Selection from crystals of three elements by Debye temperature

The search covers 12 crystals of three elements, with a target Debye temperature of 260.2 K and a tolerance of 30.0 K. The Debye temperature of one candidate at a time is calculated with HSE06 in the unnamed code. The candidates and their known mean atomic mass are as follows.

| candidate | structure | mean atomic mass (u) |
|---|---|---|
| BaSnO3 | cubic perovskite | 60.81 |
| Sc2InN3 | I4/mmm | 41.13 |
| Si3Sn3N8 | Imm2 | 39.46 |
| BaGeO3 | cubic perovskite | 51.59 |
| MgCd3S4 | P-43m | 61.22 |
| CeSnO4 | R-3m | 53.80 |
| KTaO3 | cubic perovskite | 53.61 |
| CaGeO3 | cubic perovskite | 32.14 |
| Sc2AlN3 | I4/mmm | 26.49 |
| NaTaO3 | cubic perovskite | 50.39 |
| CdBiO3 | R3 | 73.88 |
| Ti4C3N | Pm-3m | 30.19 |

The choice of candidates follows a trend seen in earlier results for crystals of three elements, where a higher mean atomic mass mostly goes with a lower Debye temperature.

1. The calculation for CeSnO4, chosen first, gives a Debye temperature of 435.3 K.
2. Since the value exceeds the target, a crystal with a higher mean atomic mass is chosen next. This is MgCd3S4, at 61.22 u, which gives 248.7 K.

This lies inside the tolerance, which identifies this crystal as the one sought.